Search among crystals that contain phosphorus for a target mean nearest-neighbour distance

This page records a search among 14 crystals that contain phosphorus for a mean nearest-neighbour distance of 2.431 Å, within 0.040 Å. Each candidate is calculated in turn with r2SCAN+D4 in VASP.

The candidates are listed with their known mean atomic mass.

| candidate | structure | mean atomic mass (u) |
|---|---|---|
| B12AsP | R3m | 17 |
| In2SbP | P3m1 | 96 |
| InB2PN2 | P3m1 | 33 |
| Al2AsP | R-3m | 40 |
| AuSbPBr | P3m1 | 107 |
| GaAlP2 | P3m1 | 40 |
| B2SbP | R3m | 44 |
| Ca2PI | R-3m | 60 |
| AlInAsP | Pmm2 | 62 |
| Ga2SbP | P3m1 | 73 |
| InP | wurtzite | 73 |
| Al2GaAs2P | Imm2 | 51 |
| In4SbAs2P | R3m | 95 |
| In2AsP | R-3m | 84 |

Earlier results for crystals that contain phosphorus show that those with a higher mean atomic mass mostly have a larger mean nearest-neighbour distance. This was used to guide the choice of candidates. B2SbP is calculated first, and its mean nearest-neighbour distance comes out as 2.026 Å. Since the value is too low, a higher mean atomic mass is looked for. Ga2SbP (73 u) is chosen and gives 2.432 Å. The search ends with Ga2SbP, where 2.432 Å is found, after two runs in all.